Target maximum zone-centre phonon frequency without LO shift in crystals that contain lithium

The search looks among 16 crystals that contain lithium for one with a maximum zone-centre phonon frequency without LO shift of 1615 cm⁻¹ ± 50 cm⁻¹. Candidates are calculated one by one with PET-OMat-S in UPET. The mean atomic mass of each candidate is already known and listed below.

| candidate | structure | mean atomic mass (u) |
|---|---|---|
| Li2FeCoO4 | C2/m | 24.08 |
| LiMgAs | P4/nmm | 35.39 |
| Li2Ag | P6/mmm | 40.58 |
| CaLiGaP2 | I-4m2 | 35.74 |
| Li2FeTe2 | P-4m2 | 64.98 |
| LiAl4Au | Cccm | 51.97 |
| LiNi2Ag3H4 | Amm2 | 45.20 |
| BaCaLi2As2 | P-3m1 | 56.86 |
| LiInPtPb | F-43m | 131.01 |
| CaLiTiH6 | F-43m | 11.21 |
| LiAg2 | P-3m1 | 74.23 |
| LiAgCl2 | P3m1 | 46.43 |
| LiScCoH5 | P4/nmm | 14.48 |
| Na3Li2Cl5 | C2/m | 26.01 |
| LiNb2AgO6 | R32 | 39.66 |
| Li6CoBi2 | P-62m | 57.61 |

Within crystals that contain lithium, earlier results link a higher mean atomic mass to a lower maximum zone-centre phonon frequency without LO shift in most cases. Candidates are chosen with this in mind.

The first candidate is Li6CoBi2, with a maximum zone-centre phonon frequency without LO shift of 385 cm⁻¹. To bring the value up, CaLiTiH6 is chosen for its lower mean atomic mass of 11.21 u. It yields 1616 cm⁻¹. This crystal fits the requirement within the tolerance, which completes the search after two runs.